Determination of the biaxial strain in the (0001) plane that yields a target mean nearest-neighbour distance in Fe2Co2Ni (R3m)

The target is a mean nearest-neighbour distance of 2.46 Å for Fe2Co2Ni (R3m), within 0.01 Å. The corresponding biaxial strain in the (0001) plane is located by a sequence of SevenNet-0 calculations in SevenNet 0.13.0. The set of settings at which runs are possible is limited to -4.5, -3, -1.5 and 0 %.

At -3 %, the first calculation yields 2.38 Å. The current value is too low. It is known that stretching a crystal usually moves its atoms apart. The search therefore moves to 0 %, which yields 2.49 Å. A linear estimate from the last two runs gives about -0.8 %. Since -1.5 % is the nearest available setting, it is used next, yielding 2.46 Å. Since this is within the tolerance, the search terminates here, having required three runs.